Among 10 elemental crystals, one with an elastic constant C12 of 79.14 GPa, within 7.00 GPa, is sought. Calculations use PET-OMAD-S in UPET 0.3.1, one candidate per run. The volume per atom of each candidate is known from earlier calculations and is listed below.

```
candidate  structure  volume per atom (Å³)
Pd               fcc                14.536
V                bcc                12.942
Sb            P6/mmm                28.051
C             I4/mmm                 5.936
Ti            P6/mmm                16.452
Si               R-3                17.625
Pt               fcc                14.998
Ge            I4/mmm                24.224
Mg               bcc                22.405
Lu               hcp                27.046
```

For elemental crystals, earlier results link a larger volume per atom to a lower elastic constant C12 in most cases. This trend guides which candidate comes next.

Candidate one, Si, yields 56.09 GPa. The result is below target. Next is Pt, with a smaller volume per atom of 14.998 Å³, giving 247.01 GPa. Linear estimate: volume per atom near 17.308 Å³. The nearest remaining candidate, Ti at 16.452 Å³, gives 78.25 GPa. This is close enough to 79.14 GPa. The crystal sought has been found after three runs.